The aim is to find the pressure at which AlB3As4 (Imm2) has a lattice parameter b of 24.8089 Å (within 0.0400 Å), using GFN1-xTB calculations carried out with tblite 0.8.0. At 0, 1.5, 3 and 4.5 GPa, and at no other setting, runs could be performed.

The search begins at 1.5 GPa, where the result is 24.5666 Å.

It is known that pressure usually shortens the lattice parameters. With the current value too low, 0 GPa is chosen next and yields 24.8136 Å.

That is close enough to 24.8089 Å, and the search concludes after two runs.